The aim is the biaxial strain in the (001) plane that brings the mean nearest-neighbour distance of LiNbO3 (Pna2_1) to 1.937 Å, within 0.001 Å. Calculations with MACE-MPA-0+D3(BJ) in MACE 0.3.16 answer this. The accessible settings are limited to -1.2, 0, +1.2 and +2.4 %.

Starting at 0 %, the result is 1.926 Å.

Because stretching a crystal usually moves its atoms apart, a value that is too low calls for +1.2 %. This gives 1.932 Å.

A linear estimate from the last two runs puts the target at about +2.2 %. The nearest setting available is +2.4 %, which gives 1.937 Å.

This lies within tolerance, so the search stops after three runs.